Determining the share of Te replaced by S that yields a target maximum zone-centre vibration frequency in CdTe (zinc blende)

The aim is to determine the share of Te replaced by S at which the maximum zone-centre vibration frequency of CdTe (zinc blende) reaches 143.05 cm⁻¹ to within 7.00 cm⁻¹. The question is addressed through calculations with r2SCAN in the unnamed plane-wave code. Runs were possible at 0, 25, 50, 75 and 100 % only, and the discussion below is confined to these settings.

At 25 %, the initial calculation yields a value of 234.56 cm⁻¹. This value is above the target, and a single run does not reveal in which direction the setting should change. A second calculation is therefore made at 0 %, giving 142.77 cm⁻¹. The result agrees with the target of 143.05 cm⁻¹ to within the tolerance, so no further runs are required.